Finding a crystal with a chosen maximum instantaneous d-shell moment among crystals that contain chromium

Which of 16 crystals that contain chromium has a maximum instantaneous d-shell moment of 3.85 μB, within 0.08 μB? To answer this, the maximum instantaneous d-shell moment is calculated for one candidate at a time with PBEsol+DMFT in w2dynamics. Each structure had first been relaxed with r2SCAN. The DMFT results are for the paramagnetic state at 600 K. Earlier calculations provide the maximum lasting d-shell moment of every candidate, as listed in the following table.

```
candidate   structure  max. lasting moment of a d shell (μB)
TiCrSiC3         P3m1                                   1.36
CrCo10W            Cm                                   0.57
Ca2Cr2O5       P4/mmm                                   2.83
CrIn2TeO8        Cmmm                                   2.03
CrCoGe       P6_3/mmc                                   2.93
Mg2CrMoN4       P-6m2                                   0.15
CrIr           P4/mmm                                   0.56
SrCrO2         P4/mmm                                   3.82
Cr2AlN       P6_3/mmc                                   1.80
Cr2C           I4/mcm                                   0.22
TiCr3N4         Pm-3m                                   2.71
CrPd4            I4/m                                   4.20
CrRh3      Cu3Au type                                   1.98
TiV3Cr8         P-4m2                                   0.27
CrB3             R-3m                                   0.09
CaCrO2         P4/mmm                                   3.76
```

In earlier results for crystals that contain chromium, a larger maximum instantaneous d-shell moment was mostly found where the maximum lasting d-shell moment was larger. This relation, limited to crystals that contain chromium, is used to select candidates. For Mg2CrMoN4, the first candidate, the maximum instantaneous d-shell moment comes out at 1.87 μB. This is too low, so the next candidate has a larger maximum lasting d-shell moment: CaCrO2, with 3.76 μB. It gives 3.84 μB. This crystal matches the target within the tolerance and is the one sought.